Sought among 14 crystals that contain ruthenium: a maximum zone-centre phonon frequency without LO shift of 355.9 cm⁻¹, within 20.0 cm⁻¹. Candidates are calculated one at a time with MACE-MPA-0 in MACE.

Mean atomic mass, already known, for each candidate:

| candidate | mean atomic mass (u) |
|---|---|
| Ag3Ru (Cu3Au type) | 106.17 |
| CoIrRu2 (P-6m2) | 113.32 |
| TaRuO4 (P2_1/c) | 57.67 |
| Ru4GeSn (P-6m2) | 99.27 |
| Ru2W2Si7Ge (Pm) | 69.92 |
| NiCuRu (I4mm) | 74.44 |
| Ta2Co3NiRu2 (C2/m) | 99.94 |
| CoIrRu2 (P3m1) | 113.32 |
| Sr2NbRuO6 (I4/m) | 46.52 |
| HfIrRu2O8 (Pmmm) | 58.40 |
| Sc2Ni3Ru3C2 (P-4m2) | 59.32 |
| RuW (WC type) | 142.45 |
| CoRu2Mo (P4/mmm) | 89.26 |
| TiAl2Ru2W (Imm2) | 81.30 |

Earlier results for crystals that contain ruthenium show that a higher mean atomic mass mostly goes with a lower maximum zone-centre phonon frequency without LO shift. This guides the choice of candidates.

Ta2Co3NiRu2 first. Its maximum zone-centre phonon frequency without LO shift comes out as 245.9 cm⁻¹.

Since the target is undershot, the next candidate is CoRu2Mo, whose mean atomic mass is lower at 89.26 u, and it returns 174.6 cm⁻¹.

Against the rule of thumb, the result for CoRu2Mo moved away from the target. Mean atomic mass alone does not decide it. Search continues. Since the target is undershot, the next candidate is Ru2W2Si7Ge, whose mean atomic mass is lower at 69.92 u, and it returns 355.7 cm⁻¹.

Close enough to 355.9 cm⁻¹, so this is the crystal sought.